For Li4CoCuO4 (P2/m), which biaxial strain in the (001) plane gives a strain normal to the plane of −0.56 %? Within 0.06 % is close enough. Calculations with MACE-MPA-0 in MACE will tell. Bear in mind that the runs are limited to -1, -0.5, +0.5 and +1 %.

A first calculation at −1 % gives 0.66 %.

The result so far is too high. Physics gives a guide here: a crystal that is stretched in a plane usually gets thinner across it. Following it, we choose −0.5 % and obtain 0.33 %.

On a straight line through the last two results, the target lies at about +0.85 %. At +1 %, the nearest available setting, we get −0.56 %.

The target is met, so the search finishes.